This section looks for one among 12 point defects in crystals that contain scandium with a defect formation energy of -3.178 eV, within 0.400 eV. Candidates are calculated one at a time with PET-OMat-S in UPET 0.3.1.

The table below lists the outward shift of the neighbours of each candidate. These values come from earlier calculations.

```
candidate	crystal structure	defect	mean outward shift of neighbours (Å)
YSc2AlN4	P2	Y vacancy (site 1 of 2), cell of 31 atoms	0.1
Sc3In	Cu3Au type	In vacancy, cell of 31 atoms	0.0
Y2Sc3InN6	Cm	In-on-Y antisite (site 1 of 2), cell of 24 atoms	0.0
ScInO3	R32	In-on-Sc antisite, cell of 40 atoms	0.1
Sc3In2N5	R-3m	N vacancy (next to 6 In), cell of 29 atoms	0.0
ScAl2InO6	R3	Al-on-In antisite, cell of 40 atoms	-0.2
Y2ScInN4	R3m	Y vacancy (site 1 of 2), cell of 31 atoms	0.1
ScAlIn2O6	R3	Al-on-In antisite (site 2 of 2), cell of 40 atoms	-0.2
Sc3AlInN5	R3m	N vacancy (site 5 of 5), cell of 29 atoms	0.1
Y3Sc2Al3O12	Ia-3d	Sc-on-Al antisite, cell of 80 atoms	0.2
ScIn3N4	Pm-3m	Sc vacancy, cell of 31 atoms	0.2
Sc2Au2GeSn	P-4m2	Sc vacancy (site 1 of 2), cell of 23 atoms	0.1
```

For point defects in crystals that contain scandium, a larger outward shift of the neighbours mostly goes with a higher defect formation energy. The search uses this as a guide.

The search starts with the Sc vacancy in Sc2Au2GeSn. It gives 2.990 eV.

The result is too high. The next candidate is the Al-on-In antisite in ScAl2InO6, with a smaller outward shift of the neighbours of -0.2 Å. It gives -3.133 eV.

This crystal fits. Two runs were made in all.